### Strain along [010] under uniaxial stress as a control on the Fermi velocity of CaSi (Cmcm)

The study seeks the strain along [010] under uniaxial stress at which CaSi (Cmcm) has a Fermi velocity of 3.73 ×10⁵ m/s, within 0.02 ×10⁵ m/s. We run r2SCAN in Quantum ESPRESSO 7.5 to find it. Before these calculations, we relax the crystal structures with PBE. Runs are available at -3, -2, -1 and 0 % and at no other setting.

Our first run uses -2 % and returns 3.84 ×10⁵ m/s. The value lies above the target. With only one run, the direction is unclear, so a second run at 0 % follows and gives 4.04 ×10⁵ m/s. Drawing a straight line through the last two results places the target near -3.1 %. We take -3 %, the nearest setting we can use, and obtain 3.73 ×10⁵ m/s. The value is close enough to the target, so the search concludes after three runs.

The table below lists every run described above, in the order we carry them out.

```
strain (%)  mean Fermi velocity (×10⁵ m/s)
-2                                    3.84
0                                     4.04
-3                                    3.73
```